Which of 11 indium-doped crystals reaches a change in volume per atom of 2.4 % within 0.1 %? We answer this by calculating each candidate in turn with r2SCAN+D3(BJ)-ATM in the unnamed plane-wave code.

Earlier calculations give the distance to the site's neighbours of each candidate, as the table lists.

| candidate | crystal structure | defect | mean distance to neighbours (Å) |
|---|---|---|---|
| TaSiC2 | P3m1 | In-doped, cell of 32 atoms | 2.17 |
| GeO2 | Pbcn | In-doped, cell of 24 atoms | 2.10 |
| ZnGeO3 | R3c | In-doped, cell of 40 atoms | 2.07 |
| SiC | zinc blende | In-doped, cell of 54 atoms | 2.12 |
| MgSiP2 | I-42d | In-doped, cell of 40 atoms | 2.57 |
| Cd6TeSe5 | P3m1 | In-doped, cell of 36 atoms | 2.72 |
| ZnCu2GeS4 | Pmn2_1 | In-doped, cell of 32 atoms | 2.44 |
| PdPtSi2 | P2_1/m | In-doped, −3% biaxial strain in the (010) plane, cell of 32 atoms | 2.71 |
| HfS2 | CdI2 type | In-doped, cell of 27 atoms | 2.62 |
| ZnCu2SiSe4 | I-4 | In-doped, cell of 32 atoms | 2.69 |
| ZnAg2SiO4 | Pc | In-doped, cell of 32 atoms | 2.06 |

The search draws on earlier results for indium-doped crystals, in which the change in volume per atom is mostly smaller where the distance to the site's neighbours is larger.

Our first calculation, on In-doped ZnCu2SiSe4, returns 2.8 %. Since the value lies above the target, we choose a larger distance to the site's neighbours and calculate In-doped Cd6TeSe5 (2.72 Å), which gives 1.0 %. The value falls short, so we move to In-doped PdPtSi2, with a smaller distance to the site's neighbours of 2.71 Å. It returns 1.3 %. The screening stops at this point. For the target of 2.4 %, the results so far and the guiding rule call for a distance to the site's neighbours between 2.69 Å and 2.71 Å. None of the candidates still untried lies in that interval. Of the crystals computed, In-doped ZnCu2SiSe4 comes closest, with 2.8 %.